Matching a required band gap within crystals that contain scandium

Among 14 crystals that contain scandium, I looked for one with a band gap of 2.69 eV to within 0.20 eV, running r2SCAN+rVV10 in the unnamed plane-wave code on one candidate after the other.

Earlier calculations give the mean nearest-neighbour distance for every candidate, listed below.

```
candidate       structure  mean nearest-neighbour distance (Å)
Sc2O3                 R3m                               2.0466
YSc3O6                 R3                               2.0767
NaLi2Sc3N3Cl3          Cm                               2.2876
ScIn3O6                R3                               2.0987
Sc2GaInGe4Te10       P3m1                               2.8737
ScNbGe2F6            Amm2                               2.1325
Sc2Se3               Pnma                               2.7432
Sc2CCl2             P-3m1                               2.4306
Y2ScAl3N6            C2/m                               2.1321
Sc2TeSeS               Cm                               2.6789
Sc3AlGa4O12            P1                               1.8697
Sc2Bi2AsCl           P3m1                               2.8762
ScBP2               P-3m1                               2.2501
Sc4InBAs6            P3m1                               2.5087
```

Among crystals that contain scandium, a larger mean nearest-neighbour distance has mostly gone with a smaller band gap in earlier results, so the next candidate is chosen accordingly. I started with ScNbGe2F6 and got a band gap of 0.00 eV. That is too low, so the next pick has a smaller mean nearest-neighbour distance: Sc2O3, with 2.0466 Å. It gives 3.44 eV. Linearly, the last two results point to a mean nearest-neighbour distance near 2.0653 Å. The next candidate is YSc3O6, whose mean nearest-neighbour distance of 2.0767 Å is nearest, and it gives 4.90 eV. This run on YSc3O6 did not follow the expected trend, so the mean nearest-neighbour distance is not the only thing that counts. The search continues. To bring the value down, the next candidate has a larger mean nearest-neighbour distance: Y2ScAl3N6 (2.1321 Å). The result is 1.13 eV. Too low. The next candidate is ScIn3O6, whose mean nearest-neighbour distance is smaller at 2.0987 Å, and it gives 2.79 eV. That is within the tolerance, so this crystal is the one being looked for.